Target: net spin moment per atom of 0.88 μB ± 0.07 μB among 11 films that contain iron. Candidates are calculated one by one with PBEsol in GPAW 26.7.0 with local orbitals.

The candidates and their densities of states near the Fermi level, as found in earlier calculations, are as follows.

```
candidate      crystal structure                     film  DOS within 0.2 eV of the Fermi level (states/eV per atom)
FeCoPt2(110)                Pmmm                    4.3 Å                                                       1.07
MnAl2Fe(110)              P4/mmm                    6.1 Å                                                       1.13
Fe5Ru2(110)                    –  14 Å, Ru at the surface                                                       1.10
FeSb2(010)                  Pnnm                    9.7 Å                                                       0.70
Fe5Co2(110)                 C2/m                    3.8 Å                                                       1.05
FeCo(100)                   Cmmm                    5.6 Å                                                       1.14
FeCoB2(010)               Pmc2_1                    7.8 Å                                                       0.78
BaFe2As2(101)             I4/mmm                    3.7 Å                                                       0.70
Fe3Sn(110)                 Fm-3m                    8.4 Å                                                       0.88
FeB(001)                    Pnma                    5.9 Å                                                       0.60
FeCo4(100)                  C2/m                    3.6 Å                                                       1.15
```

In earlier results for films that contain iron, density of states near the Fermi level and net spin moment per atom mostly rise together: a higher density of states near the Fermi level goes with a larger net spin moment per atom. The next candidate is chosen on that basis.

The first candidate is Fe5Ru2(110). Its net spin moment per atom comes out as 1.61 μB. Too high. Fe3Sn(110), whose density of states near the Fermi level is 0.88 states/eV per atom, is lower in density of states near the Fermi level and gives 1.74 μB. The result for Fe3Sn(110) moved away from the target, against the rule of thumb. Density of states near the Fermi level is not all that counts. The search continues. To bring the value down, FeB(001) is chosen for its lower density of states near the Fermi level (0.60 states/eV per atom). Result: 0.86 μB. This crystal is the one that was looked for, and the search ends.